**Search over pressure for a target band gap of Ta2Pb2O7 (Fd-3m)**

For Ta2Pb2O7 (Fd-3m), the pressure was sought at which the band gap equalled 1.544 eV to within 0.007 eV. The band gap was calculated with PBE using Quantum ESPRESSO. Only the settings 0, 3, 6 and 12 GPa were accessible to the calculations.

A first calculation was carried out at 0 GPa and gave 1.673 eV.

Because the opening run sat at an extreme of the range and its result exceeded the target, the search continued from the one side left open. Setting 6 GPa was tried next and yielded 1.608 eV.

A linear estimate from the last two runs placed the target near 11.9 GPa. The run was made at the closest available setting, 12 GPa, and gave 1.541 eV.

As this was within the tolerance, the search stopped at that point.

The runs were made in the order shown in the table below.

```
pressure (GPa)  band gap (eV)
0                       1.673
6                       1.608
12                      1.541
```